At what share of Cd replaced by Hg does the density of CdTe (zinc blende) reach 7.4 g/cm³, within 0.1 g/cm³? We answer this with PET-OMAD-S calculations in UPET. The settings open to us are limited to 0, 25, 50, 75 and 100 %.

Starting at 0 %, we obtain 5.8 g/cm³.

The opening run used the end setting and fell short. Only one side of the range is left to try, so the next run uses 50 %, giving 6.8 g/cm³.

Drawing a straight line through the last two results suggests about 80 %. The nearest setting we can use is 75 %, giving 7.4 g/cm³.

That is within the tolerance of the target, so the search stops here.